The question was which of these 9 crystals that contain antimony has a density of 5.271 g/cm³, give or take 0.050 g/cm³. I ran the candidates one by one with PBE in VASP 6.6.1. For guidance I used the mean atomic mass, which is known for all of them:

<table>
<tr><th>candidate</th><th>structure</th><th>mean atomic mass (u)</th></tr>
<tr><td>CaCd2Sb2</td><td>P-3m1</td><td>101.68</td></tr>
<tr><td>CrSbPO</td><td>P4/nmm</td><td>55.18</td></tr>
<tr><td>HgGeBiSb</td><td>R3m</td><td>150.99</td></tr>
<tr><td>Ga6BSb4As3</td><td>R3m</td><td>81.50</td></tr>
<tr><td>In4SbAsP2</td><td>I-42m</td><td>89.74</td></tr>
<tr><td>Ga2SbP</td><td>R3m</td><td>73.05</td></tr>
<tr><td>In3SbPN</td><td>Imm2</td><td>85.20</td></tr>
<tr><td>Ba2Mn2BiSb3</td><td>I4mm</td><td>119.85</td></tr>
<tr><td>In2BSb2As</td><td>P3m1</td><td>93.15</td></tr>
</table>

For crystals that contain antimony, earlier results show a clear trend. A higher mean atomic mass usually means a higher density. So I picked candidates with that in mind.

I started with HgGeBiSb, which gave 7.103 g/cm³. Too high. Next was Ga6BSb4As3, with a lower mean atomic mass of 81.50 u. The result was 5.275 g/cm³. That matches 5.271 g/cm³ within the tolerance. This is the one. It took two runs.